Goal: find a crystal among 14 crystals of space group I4/mmm with a longitudinal speed of sound of 6.97 km/s ± 0.10 km/s. Each candidate gets its own PBEsol run in the unnamed code.

For reference, the mean atomic mass of each candidate, known beforehand:

```
candidate,mean atomic mass (u)
Al4Co2CuRu,48.80
NiAgRu2,92.18
Ba8Sb4H2O,106.91
Ca4P2O,34.04
Ti2TaW5,149.49
Hf2TiMoN4,69.60
Ta2Mo3,129.95
In,114.82
V7Ru,57.21
Ni8W,72.60
Ta8Pt,182.52
Ta2NbC3,81.81
Cu2PbS2,79.68
HfRu2Si2,87.36
```

Past results on crystals of space group I4/mmm point one way. A higher mean atomic mass usually comes with a lower longitudinal speed of sound, and that helps decide what to try.

The first run is for HfRu2Si2: 5.80 km/s. The result is below the target, so the next candidate should have a lower mean atomic mass. V7Ru has 57.21 u and comes out at 6.39 km/s. Too low. Going to a lower mean atomic mass, I picked Ca4P2O (34.04 u), which gives 6.94 km/s. That is the one. Finished after three runs.